For Ta3NbN4O4 (Cm), a density of 7.204 g/cm³ is wanted, with a tolerance of 0.010 g/cm³. The biaxial strain in the (001) plane is changed from run to run, and the density is calculated each time with MACE-MPA-0 in MACE 0.3.16. Runs are restricted to a fixed set of settings, namely 0, +1, +2 and +3 %.

The first run is made at +1 %, and a value of 7.399 g/cm³ is obtained. A value that is too high has been obtained. As stretching a crystal usually lowers its density, the next run is made at +3 %. This run yields 7.202 g/cm³. The difference from the target, 7.204 g/cm³, is now within the tolerance, so the search can be ended.